Using PBEsol in VASP, the change in volume per atom is calculated candidate by candidate until one of the 15 chlorine-doped crystals comes within 0.1 % of −1.1 %. Each candidate's distance to the site's neighbours comes from earlier calculations and is shown in the following table.

| candidate | crystal structure | defect | mean distance to neighbours (Å) |
|---|---|---|---|
| Ta2Se8I | I422 | Cl-doped, cell of 44 atoms | 3.0777 |
| Cd3HgTe4 | P-43m | Cl-doped, cell of 32 atoms | 2.9472 |
| Zr2AlC | P6_3/mmc | Cl-doped, cell of 32 atoms | 2.4351 |
| Cu3AsS4 | P-43m | Cl-doped, cell of 32 atoms | 2.5039 |
| CsHF2 | I4/mcm | Cl-doped, cell of 32 atoms | 1.6648 |
| Zr3TiN4 | P4/mmm | Cl-doped, cell of 32 atoms | 2.4676 |
| PbS | rock salt | Cl-doped, cell of 32 atoms | 3.0626 |
| FeF3 | R-3c | Cl-doped, cell of 32 atoms | 2.2761 |
| Cs6ZnSnS6 | Cm | Cl-doped, cell of 28 atoms | 2.8354 |
| Li3NbS4 | P-43m | Cl-doped, cell of 32 atoms | 2.6264 |
| Si2SnO6 | C2 | Cl-doped, cell of 36 atoms | 2.2486 |
| Zr3GeO8 | Cmmm | Cl-doped, cell of 24 atoms | 2.4800 |
| CdS | wurtzite | Cl-doped, cell of 36 atoms | 2.7633 |
| ScTaO4 | I-4m2 | Cl-doped, cell of 30 atoms | 2.5017 |
| BiSbO4 | Cmmm | Cl-doped, cell of 24 atoms | 2.5212 |

For chlorine-doped crystals, earlier results suggest that the change in volume per atom is mostly smaller where the distance to the site's neighbours is larger. Candidates are chosen with this in mind. The first candidate is Cl-doped Cd3HgTe4, and its change in volume per atom comes out as 0.8 %. That is too high, so a crystal with a larger distance to the site's neighbours comes next: Cl-doped Ta2Se8I, with 3.0777 Å. It gives −1.1 %. The search ends here, since this crystal meets the target of −1.1 %.